For 15 crystals of two elements I look for a volume per atom of 10.57 Å³, allowing 0.60 Å³. The volume per atom is calculated in SIESTA with WC, one candidate after another. Each candidate's mean atomic mass is given below. These values are known before the search starts.

| candidate | mean atomic mass (u) |
|---|---|
| Ni3Pt (Pmmm) | 92.79 |
| HgTe (rock salt) | 164.09 |
| TaV2 (cubic Laves) | 94.28 |
| Ta2O5 (Cm) | 63.13 |
| HfSi (NiAs type) | 103.29 |
| CoGe2 (I4/mmm) | 68.06 |
| SiC (P6_3mc) | 20.05 |
| HfRe2 (P6_3/mmc) | 183.64 |
| Mg2Si (antifluorite) | 25.56 |
| MnZn3 (Cu3Au type) | 62.77 |
| GaIn2 (CdI2 type) | 99.79 |
| InTe (rock salt) | 121.21 |
| SrIn3 (Cu3Au type) | 108.02 |
| NiTe (NiAs type) | 93.15 |
| LiPt (WC type) | 101.01 |

I choose candidates with the help of earlier results for crystals of two elements: in these, the mean atomic mass and the volume per atom mostly rise together, so a higher mean atomic mass points to a larger volume per atom.

I start with Mg2Si and obtain 21.53 Å³. Since the result lies above the target, I choose a candidate with a lower mean atomic mass. It is SiC (20.05 u), and the result is 10.51 Å³. So this is the crystal the search was meant to find.